Finding a crystal with a set maximum atomic spin moment among films that contain platinum

Runs with LDA in FLEUR are used to find a crystal with a maximum atomic spin moment of 0.637 μB, within 0.040 μB. There are 9 films that contain platinum to choose from, and they are calculated one at a time. The structures used here come from an earlier relaxation with PBE.

The table shows the density of states near the Fermi level for each candidate. These values were obtained in earlier calculations.

| candidate | crystal structure | film | DOS within 0.2 eV of the Fermi level (states/eV per atom) |
|---|---|---|---|
| Fe3Pt(111) | Cu3Au type | 4.3 Å | 1.407 |
| Ni2Pt3(001) | – | 10 Å, Ni at the surface | 1.881 |
| Ni2PtRu(100) | – | 9 Å, Ru at the surface | 1.958 |
| Ni3CuPt2(110) | – | 12 Å, Cu at the surface | 1.657 |
| TiCo2Pt(110) | – | 8 Å, Pt at the surface | 1.435 |
| Ni2PdPt(110) | Pmmm | 6.5 Å | 1.915 |
| NiPt(110) | – | 12 Å, Pt at the surface | 1.732 |
| Ni2CuPt(100) | – | 9 Å, Cu at the surface | 1.523 |
| Co2Pt5Mo3(100) | – | 11 Å, Co at the surface | 1.132 |

Among films that contain platinum, a higher density of states near the Fermi level mostly goes with a smaller maximum atomic spin moment. The search uses this to pick candidates.

The first run is for Ni2Pt3(001). It gives 0.837 μB. The result is too high. So the search turns to a higher density of states near the Fermi level. The choice is Ni2PtRu(100), at 1.958 states/eV per atom. Its result is 0.640 μB. The target of 0.637 μB is reached within the tolerance. This crystal is the answer, found after two runs.